# Tuning the volume per atom of CsGaS2 (C2/c) by share of Cs replaced by Rb

Search over share of Cs replaced by Rb for CsGaS2 (C2/c). Goal: volume per atom = 31.505 Å³ within 0.100 Å³. Runs: PBE+D3, SIESTA. Runs are available only at 0, 25, 50, 75 and 100 %.

The first calculation, at 0 %, gives 32.116 Å³. Result of the first run is above the target. That run already sat at the limit of the range, so the search can only move one way. 25 % gives 31.436 Å³. This is within the tolerance around the target of 31.505 Å³, so the search ends here after two runs. For reference: 31.505 Å³ exactly at about 22.5 % (interpolated).